### A target mean nearest-neighbour distance among crystals of space group P6_3mc

Among 11 crystals of space group P6_3mc, one with a mean nearest-neighbour distance of 3.26 Å is sought, within 0.05 Å. The candidates are calculated one by one with PBE in VASP.

For every candidate, the mean atomic mass is already available. The list follows.

```json
[
  {"candidate": "Al3GaPN3", "mean atomic mass (u)": 28.0},
  {"candidate": "BaIn2SbP", "mean atomic mass (u)": 103.9},
  {"candidate": "SiSn3", "mean atomic mass (u)": 96.1},
  {"candidate": "AlBiO4", "mean atomic mass (u)": 50.0},
  {"candidate": "La7Ni3", "mean atomic mass (u)": 114.8},
  {"candidate": "Ti2VSiC2", "mean atomic mass (u)": 33.1},
  {"candidate": "K6ZnTe4", "mean atomic mass (u)": 73.7},
  {"candidate": "NbAlC2", "mean atomic mass (u)": 36.0},
  {"candidate": "CdHSCl", "mean atomic mass (u)": 45.2},
  {"candidate": "K6HgTe4", "mean atomic mass (u)": 86.0},
  {"candidate": "K6CdTe4", "mean atomic mass (u)": 77.9}
]
```

Candidates are chosen with one trend in mind. In earlier results for crystals of space group P6_3mc, those with a higher mean atomic mass mostly show a larger mean nearest-neighbour distance.

For K6ZnTe4, the first candidate, the mean nearest-neighbour distance is 3.18 Å.

The last result is too low. A higher mean atomic mass should help, so K6CdTe4 (77.9 u) is calculated. It gives 3.25 Å.

This crystal reaches 3.26 Å within the tolerance. The search stops here.